Finding a target maximum zone-centre phonon frequency without LO shift among crystals that contain zirconium

Among 12 crystals that contain zirconium, we look for one whose maximum zone-centre phonon frequency without LO shift equals 366 cm⁻¹, within 10 cm⁻¹, calculating one candidate after another with SevenNet-l3i5 in SevenNet.

For each candidate, earlier calculations supply the mean nearest-neighbour distance, shown in the table that follows.

<table>
<tr><th>candidate</th><th>structure</th><th>mean nearest-neighbour distance (Å)</th></tr>
<tr><td>ZrRuN</td><td>P4/nmm</td><td>2.044</td></tr>
<tr><td>ZrGe2SnO6</td><td>Amm2</td><td>2.044</td></tr>
<tr><td>Zr4NbN5</td><td>R-3m</td><td>2.285</td></tr>
<tr><td>ZrWO4</td><td>Pc</td><td>2.087</td></tr>
<tr><td>Zr4GeO10</td><td>Immm</td><td>2.167</td></tr>
<tr><td>ZrV3Si8</td><td>Cm</td><td>2.469</td></tr>
<tr><td>Mg4ZrSiO8</td><td>C2/m</td><td>1.922</td></tr>
<tr><td>Zr3HfS8</td><td>Pmm2</td><td>2.572</td></tr>
<tr><td>ZrWN2</td><td>P-3m1</td><td>2.256</td></tr>
<tr><td>ZrTi2TaN4</td><td>C2/m</td><td>2.135</td></tr>
<tr><td>Zr2GaNi8Ag</td><td>R3m</td><td>2.532</td></tr>
<tr><td>KLaZr2O6</td><td>Amm2</td><td>2.198</td></tr>
</table>

Earlier results for crystals that contain zirconium show that those with a larger mean nearest-neighbour distance mostly have a lower maximum zone-centre phonon frequency without LO shift. This guides the choice of the next candidate.

For the first candidate, ZrV3Si8, the calculation yields a maximum zone-centre phonon frequency without LO shift of 483 cm⁻¹. This is too high, so the next candidate has a larger mean nearest-neighbour distance: Zr3HfS8, at 2.572 Å. It gives 359 cm⁻¹. The search therefore ends with this crystal as the one sought.